Which of 14 point defects in crystals that contain fluorine has a defect formation energy of 2.010 eV, within 0.500 eV? To answer this, the defect formation energy is computed with r2SCAN, using the unnamed code, for one candidate at a time. The table below lists the outward shift of the neighbours of each candidate, taken from earlier calculations.

| candidate | crystal structure | defect | mean outward shift of neighbours (Å) |
|---|---|---|---|
| BaCdPF | P4/nmm | F vacancy, cell of 31 atoms | 0.110 |
| CdPtF6 | R-3 | F vacancy, cell of 31 atoms | −0.158 |
| Cs2PtCl3F3 | Fmm2 | Cl vacancy (site 2 of 2), cell of 35 atoms | −0.077 |
| BaLiF3 | cubic perovskite | Ba vacancy, cell of 39 atoms | 0.122 |
| BaAlGeF | P4/nmm | F vacancy, cell of 31 atoms | 0.173 |
| SrZnSbF | P4/nmm | F vacancy, cell of 31 atoms | 0.088 |
| RbZnF3 | cubic perovskite | Zn vacancy, cell of 34 atoms | 0.272 |
| BaZnAsF | P4/nmm | Zn vacancy, cell of 31 atoms | −0.005 |
| Ba2CuO2F | R-3m | O vacancy, cell of 41 atoms | −0.116 |
| TiCoF6 | Fm-3m | F vacancy, cell of 31 atoms | 0.047 |
| CsAgF3 | I4/mcm | Cs vacancy, cell of 29 atoms | 0.029 |
| SrCa2F6 | I4/mmm | Sr vacancy, cell of 35 atoms | 0.091 |
| RbAsF6 | R-3 | F vacancy, cell of 23 atoms | −0.042 |
| LuSc2F9 | Cmmm | F vacancy (site 3 of 4), cell of 23 atoms | −0.016 |

The choice is guided by earlier results for point defects in crystals that contain fluorine, in which a larger outward shift of the neighbours was mostly accompanied by a higher defect formation energy. Starting with the F vacancy in BaCdPF, the search obtains a defect formation energy of 6.716 eV. Because the last result is too high, the search moves to a crystal with a smaller outward shift of the neighbours, namely the F vacancy in RbAsF6 (−0.042 Å). The result is 4.272 eV. This is too high, so the next candidate should have a smaller outward shift of the neighbours: the Cl vacancy in Cs2PtCl3F3, with −0.077 Å. It gives 2.074 eV. That result is within the tolerance, so this is the crystal that was sought.